Which of these 12 crystals that contain sulfur has a maximum zone-centre phonon frequency without LO shift of 213.6 cm⁻¹, within 10.0 cm⁻¹? We find out by calculating maximum zone-centre phonon frequency without LO shift for one candidate after another with LDA in SIESTA 5.4.2.

Here's the mean atomic mass of each candidate, which we already know:

| candidate | structure | mean atomic mass (u) |
|---|---|---|
| HgSnS2 | R-3m | 95.9 |
| HgPbS2 | P3m1 | 118.0 |
| SnPb2S3 | Immm | 104.9 |
| In2SeS2 | P-3m1 | 74.5 |
| CdZnS2 | R3m | 60.5 |
| PtReS4 | P2/m | 84.9 |
| MgS | wurtzite | 28.2 |
| TaNb3S8 | R3m | 59.7 |
| ZrSO | P4/nmm | 46.4 |
| Ba2ZrS4 | I4/mmm | 70.6 |
| Al2SeS2 | P-3m1 | 39.4 |
| BaSnSO6 | F-43m | 42.7 |

For crystals that contain sulfur, a higher mean atomic mass has mostly gone with a lower maximum zone-centre phonon frequency without LO shift in earlier results, so that's a useful guide here.

We begin with CdZnS2 and get a maximum zone-centre phonon frequency without LO shift of 351.1 cm⁻¹. The value being too high, the search turns to HgSnS2, which has a higher mean atomic mass (95.9 u). Its calculated value is 215.4 cm⁻¹. That matches the target of 213.6 cm⁻¹ within the tolerance, so this crystal is the one we wanted.